Of 10 crystals of space group Immm that contain oxygen, which reaches a maximum zone-centre phonon frequency without LO shift of 654 cm⁻¹ (tolerance 10 cm⁻¹)? Each candidate is calculated in turn with PBEsol in VASP 6.6.1.

Candidates and their bulk modulus from prior calculations:

| candidate | bulk modulus (GPa) |
|---|---|
| Sr2PbO3 | 76.4 |
| Sr2PdO3 | 110.5 |
| Hf3SnO8 | 218.4 |
| Ba2CuO3 | 93.7 |
| Ca2CuO3 | 123.1 |
| Sr2CuO3 | 107.7 |
| K2PdO2 | 57.2 |
| K2MgO2 | 43.5 |
| Hf3GeO8 | 223.6 |
| Sr2MnO3 | 100.4 |

Guide for the search: in crystals of space group Immm that contain oxygen, earlier results pair a higher bulk modulus mostly with a higher maximum zone-centre phonon frequency without LO shift.

Starting with Hf3SnO8, the maximum zone-centre phonon frequency without LO shift comes out as 785 cm⁻¹. A lower bulk modulus should lower the result. Candidate Ca2CuO3 (123.1 GPa) gives 658 cm⁻¹. This crystal meets the target within tolerance, found after two runs. End of search.